### Finding the pressure that gives BN (wurtzite) a chosen minimum direct gap

Calculations with WC, run in PySCF 2.15.1, can tell us at which pressure the minimum direct gap of BN (wurtzite) comes to 8.327 eV, within a tolerance of 0.005 eV. The crystal structures used here had been relaxed beforehand with a different method, PBEsol. It helps to keep in mind that the calculations cover just 0, 3, 6 and 9 GPa, and nothing beyond these settings.

At 0 GPa, the starting point, the result is 8.251 eV. The first run already used a setting at one end of the available range, and its result came out too low. That leaves only settings on one side to try, so the next run uses 6 GPa. It gives 8.324 eV. That result lies within the tolerance, and the search ends here, after two runs.